### Setting the density of HfSe2 (CdI2 type) through the biaxial strain in the (0001) plane

Calculations with PBE+rVV10L, carried out in VASP, are used to find the biaxial strain in the (0001) plane at which HfSe2 (CdI2 type) has a density of 7.32 g/cm³, to within 0.02 g/cm³. At settings other than 0, +1, +2 and +3 %, no runs could be done.

The search begins at +3 %, where the result is 7.00 g/cm³. It is known that stretching a crystal usually lowers its density. With the current value too low, the search therefore moves to +2 %, where the result is 7.11 g/cm³. By a linear estimate based on the last two runs, the target lies at about +0.1 %. The next run is therefore at 0 %, with the result 7.33 g/cm³. The result therefore agrees with the target of 7.32 g/cm³ within the tolerance, and no further run is needed.